Target: density of CrFe3Co2O8 (R-3m) at 5.328 g/cm³ ± 0.010 g/cm³. Variable: biaxial strain in the (0001) plane. Method rigid-ion Morse, program LAMMPS. Runs are available only at -1.5, -0.75, 0, +0.75 and +1.5 %.

First run at −0.75 % gives 5.376 g/cm³. The result is too high, and stretching a crystal usually lowers its density. That points to 0 %, which was run next and gives 5.326 g/cm³. That meets the tolerance. No further runs needed. Exactly 5.328 g/cm³ would lie near −0.030 %, interpolating between the runs.